**A search for a set formation energy across crystals that contain tantalum**

We search 13 crystals that contain tantalum for a formation energy of -0.584 eV/atom within 0.100 eV/atom, running MACE-MPA-0 in MACE on one candidate after another. For each candidate, the mean nearest-neighbour distance is known from earlier calculations and appears in the following table.

```
candidate          mean nearest-neighbour distance (Å)
ZrTa3C4 (C2/m)                                   2.235
Ta3Rh (Pm-3n)                                    2.644
Ta2Nb4C3 (Cm)                                    2.191
TaAsS4 (Cmmm)                                    2.438
TaCrWC (P3m1)                                    2.280
Ta3Ir (Pm-3n)                                    2.647
Ta3Ru3SiGe2 (P-6)                                2.528
Lu2ScTaO7 (Ama2)                                 2.051
TaNi2Si2 (I4/mmm)                                2.348
Sc2TaNbO8 (Pnc2)                                 1.981
HfTa3Si4 (Pmm2)                                  2.614
TaMo3 (R-3m)                                     2.758
Li2TaNbO6 (Amm2)                                 1.924
```

Earlier results for crystals that contain tantalum show that a larger mean nearest-neighbour distance mostly goes with a higher formation energy. This guides the choice of the next candidate. The search begins with TaMo3. Its formation energy comes out at -0.085 eV/atom. That is too high, so the next candidate has a smaller mean nearest-neighbour distance: Ta3Ir, at 2.647 Å. It gives -0.455 eV/atom. The linear estimate from the last two results points to a mean nearest-neighbour distance near 2.608 Å. We take HfTa3Si4 (2.614 Å), the nearest of those left, and get -0.289 eV/atom. The value for HfTa3Si4 goes the wrong way despite its mean nearest-neighbour distance. The rule of thumb has limits, and the search carries on. To bring the value down, we pick a crystal with a smaller mean nearest-neighbour distance, Ta3Ru3SiGe2 at 2.528 Å. It gives -0.455 eV/atom. A straight line through the last two results puts the target at a mean nearest-neighbour distance of about 2.461 Å. The closest remaining candidate is TaAsS4, at 2.438 Å, and it gives -0.435 eV/atom. Against expectation, TaAsS4 shifts the result away from the target. We conclude that mean nearest-neighbour distance alone does not control it and continue. To bring the value down, we pick a crystal with a smaller mean nearest-neighbour distance, TaNi2Si2 at 2.348 Å. It gives -0.494 eV/atom. That result matches the target within the tolerance, and this crystal is the one the search looks for.